Solution: choosing the biaxial strain in the (001) plane that gives AlGa2In2Sb5 (Imm2) its wanted density

Question: which biaxial strain in the (001) plane gives AlGa2In2Sb5 (Imm2) a density of 5.29 g/cm³, within 0.01 g/cm³? It is answered by runs with SevenNet-l3i5 in SevenNet 0.13.0. Runs can be done only at -3, -1.5, 0, +1.5 and +3 %.

At 0 %, the first run gives 5.15 g/cm³. Next step: -1.5 %, chosen because the value is too low and stretching a crystal usually lowers its density. This run gives 5.22 g/cm³. A straight line through the last two runs reaches the target at about -3.0 %. The nearest available setting is -3 %, which gives 5.30 g/cm³. The run at -3 % gives 5.30 g/cm³ and so meets the target. The search needed three runs.